### The pressure that gives CdPbTeSe (R3m) a chosen lattice parameter a

This entry finds the pressure at which the lattice parameter a of CdPbTeSe (R3m) reaches 4.24 Å, within 0.01 Å. Calculations with PBEsol in VASP supply each value. Runs are possible at 0, 2, 4 and 8 GPa only.

At 8 GPa, the first calculation gives 4.14 Å.

So far the result is too low, and pressure usually shortens the lattice parameters. The next run therefore uses 4 GPa and yields 4.20 Å.

The last two runs, joined by a straight line, point to about 1.3 GPa. The search takes 2 GPa, the nearest available, and obtains 4.24 Å.

This lies within the tolerance, so the search stops here.